We look for the pressure at which CaSi (Cmcm) has a mean nearest-neighbour distance of 2.67 Å, within 0.01 Å. The runs use r2SCAN in the unnamed code. The set of settings for which results can be obtained is limited to 0, 2, 4, 6 and 8 GPa.

At 0 GPa, the first run yields 2.76 Å. The last result is too high, and pressure usually brings the atoms closer together. Accordingly, 2 GPa is tried next. It yields 2.74 Å. The linear estimate from the last two runs is about 9.0 GPa. The next run is at the nearest setting, 8 GPa, and gives 2.67 Å. With 2.67 Å at 8 GPa, the condition is fulfilled after three runs.